Target: a transverse strain of −0.73 % for In4Ag3 (I4/mmm), within 0.07 %. Setting: strain along [001] under uniaxial stress. Method: MACE-MPA-0 in MACE. For this, the options are -1.5, -0.75, +0.75 and +1.5 %, with nothing outside that list.

At −1.5 %, the first result is 0.75 %. −0.75 % comes next, because the value is too high and a crystal that is stretched in one direction usually shrinks across it. This run gives 0.38 %. Using a straight line through the two latest runs, the estimate is about +1.50 %. The nearest setting available is +1.5 %. Result: −0.69 %. This result is within tolerance, and the search is done.